Finding the pressure that gives Na3In (I4/mmm) the wanted lattice parameter a

To find at which pressure the lattice parameter a of Na3In (I4/mmm) comes to 4.6607 Å, within 0.0200 Å, we ran calculations with PBEsol in Quantum ESPRESSO 7.5. Runs are possible at 0, 2, 4 and 6 GPa and at no other setting.

The search begins at 0 GPa. The result is 4.8306 Å. The value so far is too high. Since pressure usually shortens the lattice parameters, the next run moves to 2 GPa, which gives 4.6657 Å. That result is close enough to 4.6607 Å, and the search stops.